We seek, among 14 crystals with the fluorite structure, a crystal with a density of 8.2 g/cm³ to within 0.3 g/cm³. Each candidate is calculated in turn with PBE, using VASP 6.6.1.

The table below lists the mean atomic mass, already known, for each of the candidates.

```
candidate	mean atomic mass (u)
CsP2	65
TiTe2	101
BeH2	4
NiN2	29
BiP2	90
FeCo2	58
CaF2	26
SbSe2	93
ZrH2	31
HgF2	80
RhRu2	102
LiS2	24
ReF2	75
SiPb2	147
```

Earlier results for crystals with the fluorite structure show that those with a higher mean atomic mass mostly have a higher density as well, and this guides the choice among the candidates.

A first calculation, for TiTe2, gives 6.2 g/cm³. As the last result is too low, we move to SiPb2, whose mean atomic mass is higher at 147 u, and obtain 8.1 g/cm³. That agrees with 8.2 g/cm³ within the tolerance, so this crystal is the one we were looking for.